Calculations with MACE-MPA-0 in MACE are used to identify which of 13 crystals that contain cobalt has a longitudinal speed of sound of 6.5 km/s, within 0.1 km/s. The candidates are treated one at a time. For all candidates, the mean atomic mass is available beforehand. The values are as follows.

| candidate | mean atomic mass (u) |
|---|---|
| Al3Co (Imm2) | 34.97 |
| CoNi5Pt2 (Immm) | 92.82 |
| Al2CoPt3 (P4mm) | 116.36 |
| TiNbCo4 (F-43m) | 62.75 |
| FeCoNi2 (P4/mmm) | 58.04 |
| Co5NiSi3 (Amm2) | 48.62 |
| TiTa2Co9 (R3m) | 78.35 |
| Al2CoRu (P4mm) | 53.49 |
| AlIn2Fe3Co6 (Immm) | 64.81 |
| MnCoRh6 (P-6m2) | 91.42 |
| TaNbCo4 (F-43m) | 84.93 |
| Co4Pd (I4/mmm) | 68.43 |
| CoNiCu (I4mm) | 60.39 |

For crystals that contain cobalt, earlier results indicate that the longitudinal speed of sound is mostly lower where the mean atomic mass is higher. The choice of the next candidate follows this.

The first crystal calculated is TiNbCo4, with the result 6.0 km/s.

With the value too low, Co5NiSi3 is chosen next for its lower mean atomic mass of 48.62 u. Its result is 6.4 km/s.

Having reached the target after two runs, the search ends with this crystal.